# ZnSe (zinc blende): matching a target band gap by adjusting the share of Zn replaced by Cd

Our aim is a band gap of 1.473 eV for ZnSe (zinc blende), within 0.050 eV. The setting to vary is the share of Zn replaced by Cd, and each run is a GLLB-SC calculation in GPAW. We took structures that had already been relaxed with PBEsol. Runs can be done at 0, 25, 50, 75 and 100 %, but not at any setting in between or beyond.

A first calculation at 50 % yields 1.719 eV. The value is above the target, but one run alone cannot tell us which way to move. A second run at 100 % gives 1.444 eV. That falls close enough to 1.473 eV, and the search is done. Interpolation between the runs places exactly 1.473 eV at about 94.7 %.